For CdF2 (fluorite), which biaxial strain in the (001) plane gives a minimum direct gap of 6.089 eV, within 0.010 eV? We answer this with calculations in VASP, using G0W0@PBE. All structures had first been relaxed with PBEsol, and the calculations were then done on them. Calculations can be run only at the following settings: 0, +0.75, +1.5 and +2.25 %.

We begin at 0 %, which gives 6.208 eV. With the first setting already at the limit of the range and its result too high, every remaining candidate lies on one side. Next in line is +0.75 %, with a result of 6.152 eV. The last two points, joined by a straight line, reach the target at about +1.59 %. The closest available setting, +1.5 %, gives 6.087 eV. That is close enough to the target to count, and the search ends here.